The target is a c-axis thermal expansion coefficient at 300 K of 14 ×10⁻⁶/K within 1 ×10⁻⁶/K. Candidates are 14 crystals of two elements, calculated successively with PET-OMAD-S in UPET 0.3.1. Earlier calculations give the shear modulus of each candidate:

```
candidate  structure  shear modulus (GPa)
K3Bi        P6_3/mmc                  6.2
TiO        NiAs type                175.9
TiGa3         I4/mmm                 68.0
CaSe        P6_3/mmc                 10.2
NbGa3         I4/mmm                 69.0
CuPt         WC type                 71.7
VAs        NiAs type                 97.9
K3As        P6_3/mmc                  6.5
Al5Mo         P6_322                 93.3
Al3Ni          P-6m2                 36.2
K3Sb        P6_3/mmc                  6.5
Si7Ge            R3m                 49.1
Sr2Bi         I4/mmm                 19.9
VSe          WC type                 93.6
```

The choice is guided by earlier results for crystals of two elements: those with a higher shear modulus mostly have a smaller c-axis thermal expansion coefficient at 300 K.

For Al5Mo, the first candidate, the c-axis thermal expansion coefficient at 300 K is 10 ×10⁻⁶/K.

To raise the result, the next candidate has a lower shear modulus: CuPt at 71.7 GPa, yielding 13 ×10⁻⁶/K.

With this result, the crystal matching 14 ×10⁻⁶/K is found.